For Ta2GaC (P6_3/mmc), we search for the strain along [0001] under uniaxial stress that yields a uniaxial stress of 1.66 GPa within 0.20 GPa, running PBE calculations in Quantum ESPRESSO 7.5. Runs are available at -1, -0.5, +0.5 and +1 % and at no other settings.

Starting at +0.5 %, we find 1.00 GPa. The search now has a value that is too low. Because more stretching needs more tensile stress, it turns to +1 %, and this run produces 2.03 GPa. The neighbouring settings +0.5 % and +1 % give results on either side of 1.66 GPa, but neither falls within the tolerance. The closer of the two is +1 %, with 2.03 GPa. A straight line between the two results reaches the target at about +0.82 %.